Crystals of space group C2/m: selection of a candidate by band gap

This search examines 16 crystals of space group C2/m for a band gap of 6.572 eV, with a tolerance of 0.200 eV. Each candidate is calculated individually with HSE06, using VASP 6.6.1. The crystal structures used in these calculations had previously been relaxed with PBE. Known values of the mean atomic mass are listed for each candidate in the table below.

```
candidate   mean atomic mass (u)
NbAs2                         81
YScIn2N4                      52
NaPS3                         30
LaTaPb2O6                     83
Lu2Si2O7                      47
Li5TaO5                       27
CsLi2AuS2                     68
YScSi2O7                      27
LiAg3Br4                      81
AlGaFe2F10                    28
KPS3                          33
LaMg2TaO6                     46
K4AgAuSb2                     88
Si                            28
Ca2ZrTiO6                     32
MnGeS2                        48
```

The choice of candidates is guided by earlier results for crystals of space group C2/m, in which a higher mean atomic mass mostly accompanies a smaller band gap.

For Ca2ZrTiO6, the first candidate, the band gap comes out as 4.262 eV.

The value is below the target. A lower mean atomic mass is therefore sought, and YScSi2O7 (27 u) is calculated next, giving 6.493 eV.

YScSi2O7 meets the target with 6.493 eV, after two runs.